Calculations with rev-vdW-DF2 in CP2K 2026.2 are carried out at several values of the strain along [100] under uniaxial stress until the uniaxial stress of Bi2TeS2 (R-3m) lies within 0.1 GPa of 0.4 GPa. The available runs are limited to the settings -1.5, -0.75, +0.75 and +1.5 %.

The initial run is made at +1.5 % and gives 0.8 GPa. The search has so far produced a value that is too high. Because more stretching needs more tensile stress, it proceeds to -0.75 %, where the result is -0.4 GPa. From the last two runs, a linear estimate puts the target at about +0.75 %. At +0.75 %, the nearest setting to this, the result is 0.4 GPa. This falls within the tolerance of the target, so the search ends.